The search concerns Sc2MnS4 (spinel): which strain along [001] under uniaxial stress gives a uniaxial stress of 0.608 GPa, within 0.100 GPa? It is carried out with PBE in Quantum ESPRESSO. Calculations are possible at -1.6, -0.8, +0.8 and +1.6 % and at no other setting.

A first run at -1.6 % gives -0.876 GPa. The value so far is too low. Since more stretching needs more tensile stress, +0.8 % was run next. It gave 0.421 GPa.

Not far enough yet. Continuing in the same direction, the run at +1.6 % gives 0.907 GPa. +0.8 % and +1.6 % are neighbouring settings. The target of 0.608 GPa lies between their results, but neither is within the tolerance. The closest is +0.8 %, with 0.421 GPa. Linear interpolation between the two results puts the target at about +1.11 %.